The aim is the biaxial strain in the (100) plane that brings the density of Pd3Sn (Pmmn) to 11.403 g/cm³, within 0.010 g/cm³. Calculations with PBEsol in VASP 6.6.1 answer this. Calculations are available only at -0.8, 0, +0.8 and +1.6 %.

A first run at 0 % gives 11.595 g/cm³. Because stretching a crystal usually lowers its density, a value that is too high calls for +1.6 %. This gives 11.408 g/cm³. The result matches the target of 11.403 g/cm³ within tolerance, and no further runs are needed.